Here we look for a share of Cd replaced by Hg that brings the volume per atom of ZnCd2Te3 (Cc) to 32.89 Å³. The tolerance is 0.01 Å³. The runs use PET-MAD-S 1.6 in UPET. Pick from 0, 25, 50, 75 and 100 %. Those are the only settings we can run.

The first run, at 25 %, gives 32.82 Å³. Too low. We do not yet know which way the setting should move. A second run at 50 % gives 32.86 Å³. Draw a straight line through the last two results. It hits the target near 69 %. We run at 75 %, the closest setting we have, and get 32.89 Å³. That is within the tolerance, so the search stops here.